**Hunting through films that contain nitrogen for a target density of states near the Fermi level**

Using PBE in CP2K, I searched 10 films that contain nitrogen for a density of states near the Fermi level of 0.71 states/eV per atom, within 0.02 states/eV per atom, one calculation at a time.

For each candidate, the mean nearest-neighbour distance is known from earlier calculations. Here are the values.

| candidate | crystal structure | film | mean nearest-neighbour distance (Å) |
|---|---|---|---|
| TaNb2CN2(001) | Immm | 14.0 Å | 2.154 |
| TiMoN2(11-20) | P-6m2 | 7.2 Å | 2.041 |
| HfNbCN(110) | P4/mmm | 4.5 Å | 2.154 |
| YSc2N3(10-10) | P-3m1 | 11.3 Å | 2.150 |
| TaN(11-20) | WC type | 5.8 Å | 2.107 |
| Zr2HfCN2(010) | Immm | 9.2 Å | 2.205 |
| ZrTiNb2N4(010) | C2/m | 7.8 Å | 2.078 |
| TaMoN(100) | P4/nmm | 4.6 Å | 2.052 |
| InN(110) | rock salt | 8.2 Å | 2.296 |
| Zr3CN2(001) | I4/mmm | 6.9 Å | 2.259 |

Earlier results offer a useful hint for films that contain nitrogen. Those with a larger mean nearest-neighbour distance mostly have a lower density of states near the Fermi level, so I chose with that in mind.

1. The first candidate is InN(110), and its density of states near the Fermi level comes out as 0.27 states/eV per atom.
2. The result is below the target, so I picked TaN(11-20), whose mean nearest-neighbour distance is smaller at 2.107 Å. It gives 0.57 states/eV per atom.
3. Since the value is too low, I chose TaMoN(100), with a mean nearest-neighbour distance of 2.052 Å, which is smaller. The result is 0.72 states/eV per atom.

That value is what I was looking for, so the search ends with this crystal.